At what strain along [0001] under uniaxial stress does the band gap of Si7GeC8 (P3m1) reach 1.93 eV, to within 0.01 eV? We answer this with PBE calculations in VASP. Calculations are available only at -1.5, -0.75, 0, +0.75 and +1.5 %, so the answer has to be one of these settings.

The search opens with a run at 0 %, which gives 1.97 eV. This is too high, and a single run does not tell us which way to move, so a second run is made at +1.5 %. It gives 1.89 eV. A linear estimate based on the last two results gives about +0.75 %. The closest setting available is +0.75 %, and there the result is 1.93 eV. This is within the tolerance, so the search ends here.